### Tuning the product of resistivity and mean free path of LaC2 (I4/mmm) by varying the pressure

At what pressure does the product of resistivity and mean free path of LaC2 (I4/mmm) reach 12.06 ×10⁻¹⁶ Ω m², to within 0.05 ×10⁻¹⁶ Ω m²? We answer this with calculations using PBEsol in VASP 6.6.1. Calculations can only be run at the following settings: 0, 4, 8 and 12 GPa.

We start at 0 GPa, which gives 12.18 ×10⁻¹⁶ Ω m². At the extreme setting the value is too high. With no setting further out to try, the search has to continue on the opposite side, and 4 GPa is the next candidate. Its result is 11.92 ×10⁻¹⁶ Ω m². The target of 12.06 ×10⁻¹⁶ Ω m² lies between the results for 0 GPa and 4 GPa, which are neighbouring settings, but neither result falls within the tolerance. The closer of the two is 0 GPa, with 12.18 ×10⁻¹⁶ Ω m². A straight line between the two results would reach the target at about 1.8 GPa.